Among 11 crystals of space group P4mm that contain ruthenium, we looked for an elastic constant C44 of 43 GPa to within 3 GPa, calculating one candidate at a time with MACE-MPA-0 in MACE 0.3.16.

The volume per atom of each candidate was already known from earlier calculations and is listed below.

```
candidate,volume per atom (Å³)
TiCuAgRu,15.14
Al2CuRu,13.42
Al2CoRu,12.66
SrNbRu2Si2,19.87
TiTaNbRu9,14.79
Al7NiPt2Ru4,13.61
Ti3CoRuMo,14.55
TiTaNbRu3,15.60
AlNiCuRu,12.41
HfTaNbRu3,16.43
TiIrRuW,14.99
```

Earlier results had shown that, for crystals of space group P4mm that contain ruthenium, the volume per atom and elastic constant C44 mostly move in opposite directions, a larger volume per atom going with a lower elastic constant C44. This informed the choice.

The search began with TiTaNbRu9. Its elastic constant C44 was 118 GPa. The value was above the target. We moved to a larger volume per atom and took SrNbRu2Si2 (19.87 Å³), which gave 20 GPa. The value was below the target. We moved to a smaller volume per atom and took HfTaNbRu3 (16.43 Å³), which gave 34 GPa. The result fell short of the target, so we went to TiTaNbRu3, whose volume per atom of 15.60 Å³ is smaller. It gave 42 GPa. The target was met by TiTaNbRu3 at 42 GPa.